**Search over strain along [100] under uniaxial stress for the target transverse strain of Y3Sc4GaN8 (Pmmm)**

This search looks for the strain along [100] under uniaxial stress at which the transverse strain of Y3Sc4GaN8 (Pmmm) comes to -0.394 %, within 0.040 %, using r2SCAN in the unnamed code. The available runs cover -2, -1, +1 and +2 % and no other settings.

Starting at +1 %, the calculation gives -0.203 %. Because a crystal that is stretched in one direction usually shrinks across it, a result that is too high points to +2 % as the next setting. That run gives -0.400 %. This lies within the tolerance of the target, so the search ends here. Between the runs, exactly -0.394 % corresponds to about +1.97 % by interpolation.